### A search among crystals of space group P4/mmm for a prescribed volume per atom

Which of 11 crystals of space group P4/mmm has a volume per atom of 31.66 Å³ (tolerance 0.80 Å³)? Candidates are evaluated sequentially with SevenNet-l3i5 in SevenNet 0.13.0.

The mean atomic mass of each candidate is known beforehand and listed below.

```
candidate   mean atomic mass (u)
NaCuO2                      29.6
TiTaPb2O6                   73.9
Sm2TiAlO6                   47.2
K2CdPbCl6                   61.1
Ba2SnPbSe6                 107.4
TiAlRu2                     69.2
Ti2AlRu                     55.9
Ni3PtSi8                    49.7
MnCo3                       57.9
MgIn3                       92.2
Al2RhRu                     64.5
```

Earlier results for crystals of space group P4/mmm show that a higher mean atomic mass mostly accompanies a larger volume per atom. This trend guides the choice of candidates.

The first calculation, for Al2RhRu, yields 13.43 Å³.

The value falls short of the target. Ba2SnPbSe6, whose mean atomic mass is higher at 107.4 u, is calculated next. It gives 31.44 Å³.

With this result, the crystal matching the target of 31.66 Å³ is found.